Which of the crystals of space group P3m1 has the target volume per atom?

The aim is to find, among 9 crystals of space group P3m1, one whose volume per atom is 23.5 Å³ to within 0.7 Å³. Each candidate is calculated in turn with r2SCAN, using VASP.

For every candidate, the mean atomic mass is known in advance. Here they are:

| candidate | mean atomic mass (u) |
|---|---|
| Hg6TeSeS4 | 128.2 |
| Ag2AuSb | 133.6 |
| Hg4Te3Se | 158.0 |
| Mg2HgTe2S | 89.4 |
| GaIn4As3N8 | 54.1 |
| NaAgF2 | 42.2 |
| Si3Ge | 39.2 |
| TiTaC | 80.3 |
| ZnHgSeS | 94.3 |

Past results for crystals of space group P3m1 point the way: a higher mean atomic mass has mostly come with a larger volume per atom, and the choice follows from that.

First up is TiTaC, with a volume per atom of 13.4 Å³. That is too low, so a crystal with a higher mean atomic mass is next: Ag2AuSb, whose mean atomic mass is 133.6 u. It gives 19.9 Å³. Too low a value calls for a higher mean atomic mass. The candidate Hg4Te3Se, with 158.0 u, is calculated next and gives 34.1 Å³. The search stops here without a match. Going by the results so far and the rule that guided the search, the crystal we are after should have a mean atomic mass between 133.6 u and 158.0 u, but none of the candidates not yet tried falls in that range. The closest result came from Ag2AuSb, at 19.9 Å³. This took three runs in total.